# Worked example: the strain along [1-100] under uniaxial stress at which ScGaIn2O6 (R3) reaches a given band gap

For ScGaIn2O6 (R3) we seek the strain along [1-100] under uniaxial stress that brings its band gap to 2.432 eV, allowing a tolerance of 0.005 eV. The calculations are run with PBE in CP2K 2026.2. Before these calculations were made, each structure was relaxed using PBEsol. We are restricted to the settings -2, -1, 0, +1 and +2 %, since runs are possible at these and at no others.

The first run, at 0 %, gives 2.467 eV.

This is too high, and a single run cannot tell us which way to go, so a second run is made at +1 %. It gives 2.429 eV.

This meets the target of 2.432 eV within the tolerance, and the search ends after two runs.

By interpolation between the runs made, the value would equal 2.432 eV at roughly +0.92 %.